### Lattice parameter a of CoNi2WO6 (R3) as a function of pressure

Exercise: at which pressure does the lattice parameter a of CoNi2WO6 (R3) reach 5.0397 Å, within 0.0040 Å? We answer this with PBE calculations in VASP. Consider only 0, 2, 4, 6 and 8 GPa, since runs at any other setting are not possible here.

The first run, at 0 GPa, gives 5.0609 Å.

The current result is too high. It is known that pressure usually shortens the lattice parameters. The search therefore moves to 2 GPa, which gives 5.0414 Å.

Result: 2 GPa, with 5.0414 Å, which is within tolerance of the target 5.0397 Å.